The target is an electron affinity of 1.8 eV ± 0.1 eV for SiC (wurtzite). The thickness of a hydrogen-capped film with (10-10) faces is varied and each setting is evaluated with PBEsol in VASP. Calculations are available only at the following settings: 5.3, 8, 10.7 and 13.3 Å.

At 10.7 Å, the initial calculation yields 2.4 eV.

This is above the target. A second run at 5.3 Å establishes the direction and gives 1.8 eV. This meets the target of 1.8 eV within tolerance, and the search stops.